The question is at which biaxial strain in the (0001) plane the in-plane stress of AlGaInP3 (P3m1) reaches −3.046 GPa, within 0.300 GPa. I answer it with GFN1-xTB calculations in tblite. My calculations are restricted to the settings -2, -1, +1 and +2 %, so I cannot evaluate any value in between.

I start at +2 %. The result is 2.549 GPa. So far the value is too high. It is known that more stretching needs more tensile stress. I therefore choose +1 % as the next setting and obtain 1.304 GPa. A straight line through the last two runs reaches the target at about −2.5 %. The nearest available setting is −2 %, which gives −3.029 GPa. This is close enough to −3.046 GPa, so no further run is needed.

The following table records each of the runs above, in the order in which they were made.

```
strain (%)  in-plane stress (GPa)
2                           2.549
1                           1.304
−2                         −3.029
```